The strain along [010] under uniaxial stress is sought at which the band gap of Al5P4N (Imm2) comes to 0.51 eV, to within 0.01 eV. Runs use PBE+D3 with SIESTA 5.4.2. The answer is limited to the computed settings, which are -1.6, -0.8, 0, +0.8 and +1.6 %.

The search begins at 0 % with a result of 0.56 eV.

Since the result exceeds the target and a single run cannot show the direction, +1.6 % is tried next. The result is 0.51 eV.

This value is close enough to 0.51 eV, so no further runs are needed. Total: two runs.